Goal: among 11 sheets that contain sulfur, find one whose electron affinity is 4.51 eV, allowing 0.07 eV either way. We run HSE06@PBE in GPAW 26.7.0 for one candidate at a time. These calculations start from structures that had already been relaxed with PBE+D3(BJ). For each candidate, the band gap is already known from earlier calculations:

| candidate | form | band gap (eV) |
|---|---|---|
| HgSO4 | single layer | 4.15 |
| ZrHfS4 | 4 layers | 1.89 |
| ZrS2 | 3 layers | 1.96 |
| GeSnS4 | 2 layers | 1.61 |
| Hf4Se5S3 | 2 layers | 1.38 |
| In2S3 | single layer | 1.83 |
| Ga3SeS2 | single layer | 3.10 |
| SnS2 | parallel, S over a deeper S | 2.29 |
| GaS | turned 180°, S over a hollow | 2.82 |
| GeS2 | single layer | 2.55 |
| PtS2 | parallel, S over S | 2.13 |

In earlier results for sheets that contain sulfur, the crystals with a smaller electron affinity were mostly the ones with a larger band gap, so we use the band gap to guide the search.

1. The first candidate, ZrS2, gives 4.94 eV.
2. The result is above the target, so we move to a larger band gap and try GeS2, at 2.55 eV. It gives 3.77 eV.
3. Drawing a straight line through the last two points, the target should be near a band gap of 2.18 eV. We take PtS2 (2.13 eV), the nearest one left, and get 4.47 eV.

So this crystal matches within the tolerance, and the search stops here.